The target is a lattice parameter a of 11.851 Å (within 0.050 Å) for MgZn4O5 (Cm). Calculations with SevenNet-0 in SevenNet locate the required share of Zn replaced by Cd. Runs are available at 0, 25, 50, 75 and 100 % and at no intermediate values.

Initially, at 0 %, the value is 10.853 Å.
Starting from the outermost setting produced a result that was too low. This leaves one side of the range, and 50 % is tried next, giving 11.401 Å.
Following a straight line through the latest pair of runs points to roughly 91 %. The calculation at 100 % returns 11.830 Å.
This lies within the tolerance of the target, so the search ends after three runs.